### Exercise: choosing among crystals that contain tin by maximum zone-centre phonon frequency without LO shift

Task: search 10 crystals that contain tin for a maximum zone-centre phonon frequency without LO shift of 399.59 cm⁻¹ within 10.00 cm⁻¹, running r2SCAN+D3(BJ) in VASP 6.6.1 for one candidate at a time. Below, mean nearest-neighbour distance for each candidate, taken from earlier calculations.

\begin{tabular}{lr}
\hline
candidate & mean nearest-neighbour distance (Å) \\
\hline
ZrSnS4 (P-3m1) & 2.5658 \\
SnPbBr6 (P312) & 2.6820 \\
SnS2 (P4\_2/nmc) & 2.4142 \\
SnSeS (P6\_3mc) & 2.6277 \\
HfSnSe2S2 (P3m1) & 2.6005 \\
SnI4 (P-43m) & 2.6845 \\
SnH9C3I (P2\_1/m) & 1.2862 \\
SnSe2 (CdI2 type) & 2.7125 \\
SnSb7 (R3m) & 2.9025 \\
CdSnO2 (P4mm) & 2.1854 \\
\hline
\end{tabular}

Guide: in earlier results for crystals that contain tin, the maximum zone-centre phonon frequency without LO shift is mostly lower where the mean nearest-neighbour distance is larger. We start with SnH9C3I: 3151.72 cm⁻¹. To bring the value down, we choose a larger mean nearest-neighbour distance. SnI4 has 2.6845 Å and gives 204.39 cm⁻¹. A linear estimate places the target at about 2.5919 Å in mean nearest-neighbour distance. Of the remaining crystals, HfSnSe2S2 (2.6005 Å) is nearest. Result: 334.05 cm⁻¹. To bring the value up, we choose a smaller mean nearest-neighbour distance. ZrSnS4 has 2.5658 Å and gives 360.99 cm⁻¹. Too low, so the next pick has a smaller mean nearest-neighbour distance: SnS2, 2.4142 Å, giving 396.39 cm⁻¹. This is the one looked for. It agrees with 399.59 cm⁻¹ within the tolerance.